**Matching a desired band gap within a set of crystals that contain ruthenium**

Which of 11 crystals that contain ruthenium has a band gap of 1.1 eV, within 0.1 eV? To find out, we calculate the band gap of one candidate after another with HSE06 in VASP.

The table below gives the formation energy of the candidates, as obtained in earlier calculations.

\begin{tabular}{lr}
\hline
candidate & formation energy (eV/atom) \\
\hline
RuGe (CsCl type) & -0.4110 \\
Ba2AlRuO6 (Fm-3m) & -2.3769 \\
Ba2RuBiO6 (Fm-3m) & -1.8944 \\
Ca2LuRuO6 (C2/m) & -2.5690 \\
AlGaRu (Fdd2) & -0.7411 \\
AlGa3Ru2 (C2) & -0.6459 \\
Ca2LaRuO6 (C2/m) & -2.4753 \\
Sr2ScRuO6 (C2/m) & -2.6312 \\
Ca2ScRuO6 (C2/m) & -2.6153 \\
RuPb2BiO6 (Fm-3m) & -0.9304 \\
RuSi (CsCl type) & -0.8416 \\
\hline
\end{tabular}

Among crystals that contain ruthenium, a higher formation energy has mostly gone together with a smaller band gap in earlier results. The search uses this as a guide.

1. A first calculation, for Ca2ScRuO6, yields 2.0 eV.
2. That is above the target, so we choose Ba2RuBiO6, whose formation energy of -1.8944 eV/atom is higher. It gives 1.3 eV.
3. Since the value is too high, the next candidate is RuPb2BiO6, with a higher formation energy of -0.9304 eV/atom. Its result is 0.8 eV.

Taken together, the results and the search rule indicate that the wanted crystal should have a formation energy in the range from -1.8944 eV/atom to -0.9304 eV/atom. None of the untried candidates has a formation energy in this range, so the search stops here. Of all crystals computed, Ba2RuBiO6 came closest, with 1.3 eV.